Of 10 films that contain tin, the one whose work function equals 3.192 eV to within 0.060 eV is to be identified. Calculations are done singly, with PBE using the unnamed code.

The table below lists the mean nearest-neighbour distance of the candidates, taken from previous calculations.

```
candidate          crystal structure    film  mean nearest-neighbour distance (Å)
La2Sn(10-10)                P6_3/mmc   9.8 Å                               3.1823
InSn(010)                       Cmme   4.6 Å                               3.1636
GeSn4C3(11-20)                   R3m   5.7 Å                               2.0500
PtSi2SnC2(010)                  Imm2   8.1 Å                               1.9820
CoAgSn2(010)                  Pmn2_1  20.7 Å                               2.6566
LaNi2SiSn(100)                  I4mm   6.4 Å                               2.4410
LaGeSn(100)                    I-4m2   6.5 Å                               2.8623
PtSn3Te8(10-10)                P-3m1   3.7 Å                               2.8512
Si4Ge2SnC3(11-20)                R3m   7.0 Å                               2.0518
Ba4CdHgSn2(10-10)               R-3m   5.2 Å                               3.4281
```

For films that contain tin, previous results indicate that the work function is mostly smaller when the mean nearest-neighbour distance is larger. This is used to order the candidates. The search began with LaNi2SiSn(100). Its work function came out as 3.604 eV. As the value is too high, the search moved to a larger mean nearest-neighbour distance, choosing CoAgSn2(010) (2.6566 Å). The calculation gave 4.465 eV. The rule of thumb did not hold for CoAgSn2(010), whose result lies further from the target. The mean nearest-neighbour distance alone is not decisive, so the search proceeds. As the value is too high, the search moved to a larger mean nearest-neighbour distance, choosing Ba4CdHgSn2(10-10) (3.4281 Å). The calculation gave 2.332 eV. The straight line through the two latest results met the target at a mean nearest-neighbour distance of about 3.1170 Å, and InSn(010), at 3.1636 Å, was the nearest candidate left. It gave 4.033 eV. A linear estimate from the last two results placed the target at a mean nearest-neighbour distance of about 3.2944 Å. The nearest candidate left was La2Sn(10-10) (3.1823 Å), which gave 3.179 eV. The result matches the target of 3.192 eV, so this is the crystal that was looked for. The search took five runs.